Matching a required maximum zone-centre phonon frequency without LO shift within a set of crystals with the wurtzite structure

Here is a search problem. Which of these 8 crystals with the wurtzite structure has a maximum zone-centre phonon frequency without LO shift of 295 cm⁻¹ to within 20 cm⁻¹? We answer it with the unnamed code at the r2SCAN+D4 level, one candidate after another.

From earlier calculations we already know the volume per atom of every candidate:

```
candidate  volume per atom (Å³)
GaN                      11.257
BN                        5.862
AlN                      10.320
InP                      25.507
CdS                      25.110
SiC                      10.268
MgO                      11.698
ZnS                      19.366
```

This trend holds for crystals with the wurtzite structure in earlier results: a larger volume per atom mostly comes with a lower maximum zone-centre phonon frequency without LO shift. It helps us decide which candidate to try. We start with GaN, which gives 706 cm⁻¹. That's above the target. Next is CdS, whose volume per atom is larger at 25.110 Å³, and it gives 300 cm⁻¹. So this crystal is the one we were looking for.